The aim of this search is to find the shear strain between [100] and [010] at which the band gap of Ga4Te3Se (Pm) reaches 0.695 eV, within 0.004 eV. The question is answered with r2SCAN+D3(BJ) calculations in the unnamed plane-wave code. Only the settings 0, +1.5, +3 and +4.5 % are available for the runs.

As a starting point, a run at 0 % yields 0.709 eV.

The search began at one of the two extreme settings, and the value obtained there was too high. This leaves only the settings on a single side as options, and +3 % was run next. It gave 0.666 eV.

Drawing a straight line through the last two runs places the target near +1.0 %. The closest setting that can be used is +1.5 %, and there the result is 0.697 eV.

The value now agrees with the target of 0.695 eV within the tolerance, and the search is complete after three runs.